Matching a wanted minimum direct gap among crystals that contain carbon

There are 14 crystals that contain carbon to choose from. We want one with a minimum direct gap of 1.208 eV, give or take 0.070 eV. Each candidate is calculated in turn with WC in FLEUR MaX-R8.1. Before these calculations, the structures had been relaxed with PBE. For each candidate, the table shows its known mean atomic mass.

```
candidate,mean atomic mass (u)
ZrSi5C6 (P3m1),25
Si3CO8 (Cmmm),19
Si2SnC3 (P3m1),35
HfSiC2 (P3m1),58
VAlC2 (R3m),25
Si2PbC3 (P3m1),50
ZrSiC2 (P3m1),36
ScZnInC2 (P-4m2),50
SnC (P6_3mc),65
SiC (wurtzite),20
Si4SnC5 (P3m1),29
HfSi3C4 (P3m1),39
Si2PbC3 (Imm2),50
SiSn3C4 (P-43m),54
```

A rule of thumb guides the next pick. In earlier results for crystals that contain carbon, those with a higher mean atomic mass mostly have a smaller minimum direct gap.

1. For SiSn3C4, the first candidate, the minimum direct gap is 1.646 eV.
2. To bring the value down, we need a higher mean atomic mass. HfSiC2 has 58 u and gives 1.166 eV.

That is close enough to 1.208 eV. The search among the crystals ends here.